Let me now determine at which biaxial strain in the (0001) plane the Fermi velocity of GaAuTeSe (R3m) equals 3.323 ×10⁵ m/s to within 0.009 ×10⁵ m/s. I calculate it with AM05, running SIESTA 5.4.2. For this question I work with the settings -0.5, 0, +0.5 and +1 % only, because those are the ones at which a run can be done.

To start, I take 0 % and get 3.443 ×10⁵ m/s. That is too high, and a single run does not tell me which way to go, so I try -0.5 % next. This gives 3.514 ×10⁵ m/s. The linear estimate from the last two runs is about +0.85 %. The nearest setting I can use is +1 %, and there I obtain 3.325 ×10⁵ m/s. This is close enough to the target of 3.323 ×10⁵ m/s, and the search ends after three runs.